At which pressure does the mean nearest-neighbour distance of Sc2PBr (P4/mmm) come to 2.86 Å, within 0.01 Å? We answer this with rSCAN calculations in VASP. The available settings are 0, 4, 8 and 12 GPa. No others can be used.

The first run is at 0 GPa. It gives 2.90 Å. The value so far is too high. We know that pressure usually brings the atoms closer together. The next setting is therefore 4 GPa. It gives 2.86 Å. That lies within the tolerance. The search took two runs.